The mean nearest-neighbour distance of LiF (rock salt) should come to 1.9875 Å, within 0.0007 Å. The question is which strain along [001] under uniaxial stress achieves this, and PBEsol calculations in VASP settle it. Runs were possible at a fixed set of values, namely 0, +1, +2 and +3 %.

The first run, at 0 %, gives 2.0015 Å. The first run sat at one end of the range of settings, and its result came out too high. That leaves settings on one side only. The next run, at +2 %, gives 1.9918 Å. The last two runs define a straight line. It hits the target at roughly +2.9 %. At +3 %, the nearest setting, the value is 1.9873 Å. This result is close enough to the target of 1.9875 Å. The search is over after three runs.